I want to find the biaxial strain in the (0001) plane at which the minimum direct gap of AlN (wurtzite) reaches 4.213 eV, within 0.020 eV, using PBEsol calculations in VASP. My runs have to be done at one of -0.5, 0, +0.5 and +1 %.

First setting tried: +0.5 %. Result: 4.010 eV. Too low. With a single point I cannot tell the direction, so I tried +1 % as well and got 3.907 eV. By a straight line through the last two results, the target lies at about -0.49 %. I ran the nearest setting, -0.5 %, and got 4.216 eV. That matches 4.213 eV within tolerance. Done.